### Adjustment of the thickness of a film with (001) faces for a chosen electron affinity of AgCl (rock salt)

This section determines the thickness of a film with (001) faces at which AgCl (rock salt) has an electron affinity of 4.729 eV, to within 0.006 eV, using PBEsol calculations in VASP. Before these calculations, I relaxed the crystal structures with PBE. Only a fixed set of settings could be run, namely 8.4, 11.2, 14 and 16.8 Å.

A first run at 11.2 Å resulted in 4.680 eV.

The value was too low. Since one run alone does not indicate the direction, a second run followed at 14 Å, giving 4.698 eV.

Since the value moved toward the target but fell short, I went further, to 16.8 Å, and obtained 4.728 eV.

This falls within the tolerance, and the search was complete.